For HfRh3 (Cu3Au type), the pressure is to be found at which the mean nearest-neighbour distance equals 2.7578 Å within 0.0020 Å. To this end, a series of calculations is performed in CP2K with PBE. Runs were possible at 0, 4, 8 and 12 GPa only, and the discussion below is confined to these settings.

At 0 GPa, the initial calculation yields a value of 2.7901 Å.

At 8 GPa, the calculation gives 2.7587 Å. This setting was selected because the preceding value was too high and because pressure usually brings the atoms closer together.

This lies within the tolerance, and the search therefore ends after two runs.